Among 13 crystals that contain phosphorus, we seek an effective electron mass of 0.26 mₑ, within 0.01 mₑ. Each trial is one r2SCAN calculation in VASP 6.6.1.

Start from minimum direct gap, known for each candidate from earlier calculations.

```
candidate     structure  minimum direct gap (eV)
Al2B3P2N3            Cm                     1.87
Al2PN            Pmc2_1                     1.16
K4CdP2             R-3m                     1.26
Al2AsP            P-4m2                     1.81
Al3B2P5             R3m                     1.65
Ga2BAs2P           Imm2                     0.91
Ga2In2AsP3           Pm                     0.65
Li4ZnP2            R-3m                     2.15
Al2SbP            P-4m2                     0.94
AlBPN              P3m1                     1.71
Al3Ga3AsP5         P3m1                     1.84
Ga2BAsP2          I-4m2                     0.73
GaP         zinc blende                     2.34
```

Earlier results for crystals that contain phosphorus show that a larger minimum direct gap mostly goes with a larger effective electron mass. This guides the choice.

First, Li4ZnP2. Its effective electron mass comes out as 0.67 mₑ. The result is above the target, so we move to a smaller minimum direct gap and take Ga2In2AsP3, at 0.65 eV. Result: 0.08 mₑ. A straight line through the last two results puts the target at a minimum direct gap of about 1.11 eV. Of the crystals left, Al2PN comes nearest (1.16 eV), and it gives 0.26 mₑ. This crystal meets the tolerance and ends the search.